The task is to find, among 13 crystals that contain gallium, a crystal with a band gap of 2.8 eV, to within 0.1 eV. Each candidate is calculated separately with PBE in GPAW. These calculations start from structures relaxed with PBEsol. For guidance we use the mean atomic mass, which is known for all candidates:

| candidate | structure | mean atomic mass (u) |
|---|---|---|
| GaAgHg2O4 | P2/m | 80 |
| GaRu2 | P6/mmm | 91 |
| Al4GaAsP4 | I-4 | 38 |
| Ga4Ni3Pt | Cmmm | 81 |
| ScGaIn2O6 | R3 | 44 |
| GaAu2Sb | Pmn2_1 | 146 |
| GaAlN2 | Pmc2_1 | 31 |
| Ga3SbAsP | Cm | 73 |
| Sc2GaInS6 | Cm | 47 |
| GaInBi2O6 | P-6m2 | 70 |
| Ga2In2AsP3 | Pm | 67 |
| YAl6GaN8 | C2/m | 27 |
| Al2Ga2SbAs3 | Fmm2 | 67 |

Among crystals that contain gallium, a higher mean atomic mass has mostly gone with a smaller band gap in earlier results. The search uses this to choose candidates.

1. For Al2Ga2SbAs3, the first candidate, the calculation gives 0.7 eV.
2. The result falls short of the target. We pick a crystal with a lower mean atomic mass, YAl6GaN8 at 27 u, and obtain 2.8 eV.

This is the crystal the search was looking for.